In this example we wanted to know at which biaxial strain in the (100) plane the volume per atom of Cd2Hg2Te3S (Pm) reached 32.24 Å³, within 0.04 Å³. We answered this with PBEsol calculations in Quantum ESPRESSO. We could only run calculations at -2.4, -1.2, 0, +1.2 and +2.4 %, so we limited the search to these settings.

We began with a run at +2.4 %, which gave 32.38 Å³. At this point the value was too high. We knew that stretching a crystal usually gives it more volume, so we chose +1.2 % as the next setting, on the side that this pointed to. It gave 32.22 Å³. The value lay within the tolerance, and the search was complete after two runs. Between the runs, an interpolation gave about +1.35 % as the setting for exactly 32.24 Å³.